The task is to find the biaxial strain in the (001) plane at which TaNbO5 (Pmn2_1) has a strain normal to the plane of 1.4 %, within 0.3 %. The runs use PBEsol in SIESTA. Only the following settings are available: -3, -1.5, +1.5 and +3 %.

A first calculation at +1.5 % yields -1.3 %. Because a crystal that is stretched in a plane usually gets thinner across it and the current value is too low, the next setting to try is -1.5 %. This yields 1.3 %. The result is close enough to the target 1.4 %. No further run is needed.